We seek the biaxial strain in the (0001) plane at which WMoTeS3 (P3m1) has a volume per atom of 19.3 Å³, to within 0.1 Å³. The volume per atom is calculated with PBE+D3(BJ) using VASP 6.6.1. Consider only -3, -1.5, 0, +1.5 and +3 %, since runs at any other setting are not possible here.

The run at 0 % returns 18.8 Å³. With the value too low, the next setting is chosen on the side indicated by the fact that stretching a crystal usually gives it more volume. This is +3 %, and the result is 19.7 Å³. The line through the two most recent results meets the target at roughly +1.7 %. Rounded to an available setting, this is +1.5 %, giving 19.3 Å³. This lies within the tolerance, and the search ends.